This search covers 9 crystals that contain magnesium. We seek a Debye temperature of 596.8 K within 20.0 K. Each candidate is calculated in turn with SevenNet-l3i5+D3(BJ) in SevenNet.

We already know the mean atomic mass of all candidates. The table shows it.

```
candidate    structure  mean atomic mass (u)
MgSc2PbO6         Imm2                    42
Mg4TeSe3            Cm                    58
Mg4HgO5           Immm                    38
Mg2ZnO3         P2_1/m                    27
CaMg4O5           Immm                    22
Mg4CdO5           Immm                    29
MgZnAlGa3O8        R3m                    32
MgTi2NiO6           R3                    27
Mg8TeSeS6           Cm                    37
```

For crystals that contain magnesium, mean atomic mass and Debye temperature mostly move in opposite directions in earlier results. A higher mean atomic mass therefore suggests a lower Debye temperature. A first calculation, for MgTi2NiO6, gives 621.5 K. Too high, so a crystal with a higher mean atomic mass is tried: MgZnAlGa3O8, at 32 u, which gives 586.5 K. The result is close enough to 596.8 K, so this is the crystal looked for.